For GaAlP2 (P3m1), the maximum zone-centre phonon frequency without LO shift depends on the pressure. The aim is a maximum zone-centre phonon frequency without LO shift of 456.34 cm⁻¹, within 0.60 cm⁻¹. We calculate it with PBE+D3(BJ) in CP2K. Runs are possible at 0, 0.5, 1, 1.5 and 2 GPa, and at no other setting.

A first calculation at 0 GPa yields 445.61 cm⁻¹. The value from the first run is too low. That run used the outermost setting, so nothing lies further in that direction. We therefore turn to 1 GPa, and obtain 451.89 cm⁻¹. Drawing a straight line through the last two points, we expect the target near 1.71 GPa. The run at 1.5 GPa, the nearest setting, gives 454.92 cm⁻¹. The last step went the right way, but not far enough. The next run is at 2 GPa, further on. It gives 457.90 cm⁻¹. Neither 1.5 GPa nor 2 GPa gives a result within the tolerance, although the target of 456.34 cm⁻¹ lies between them. No other setting lies in between. The closest result is 454.92 cm⁻¹, from 1.5 GPa. A straight line between the two points meets the target near 1.74 GPa.

The table gives every run from the steps above. Rows follow the order of calculation.

```
pressure (GPa)  max. phonon at Γ, no LO shift (cm⁻¹)
0                                             445.61
1                                             451.89
1.5                                           454.92
2                                             457.90
```